# Screening of crystals that contain zirconium for a prescribed transverse speed of sound

Using CP2K and optB88-vdW, the transverse speed of sound is calculated for candidates from a set of 8 crystals that contain zirconium, one at a time, until a value within 0.1 km/s of 4.5 km/s is found. Earlier calculations give the following values of volume per atom for the candidates.

| candidate | volume per atom (Å³) |
|---|---|
| ZrN (rock salt) | 12.3 |
| Zr2Pd (I4/mmm) | 20.3 |
| ZrHfCN (P3m1) | 12.3 |
| ZrSiTe (P4/nmm) | 23.2 |
| PbZrO3 (cubic perovskite) | 14.7 |
| ZrPdSn (half-Heusler) | 22.1 |
| ZrSiS (P4/nmm) | 17.2 |
| ZrGeN2 (R-3m) | 13.3 |

Among crystals that contain zirconium, a larger volume per atom has mostly gone with a lower transverse speed of sound in earlier results. The next candidate is chosen on this basis.

For ZrPdSn, the first crystal calculated, the transverse speed of sound comes out as 2.6 km/s. Below target. Selecting a smaller volume per atom: ZrN, volume per atom 12.3 Å³, result 4.5 km/s. The search is complete: the crystal sought has been identified after two runs.